## Which thickness of a film with (0001) faces gives CdSnO3 (R-3) the wanted electron affinity

At which thickness of a film with (0001) faces does the electron affinity of CdSnO3 (R-3) reach 4.98 eV, within 0.04 eV? We answer this with PBEsol calculations in Quantum ESPRESSO. The search is limited to the settings 5, 10, 15 and 20 Å.

At 5 Å, the first calculation yields 4.14 eV.
The first run uses a setting at the end of the available range and gives a value that is too low. Only settings on one side remain, so the next run uses 15 Å, which gives 4.97 eV.
This lies within the tolerance of the target, so the search ends here.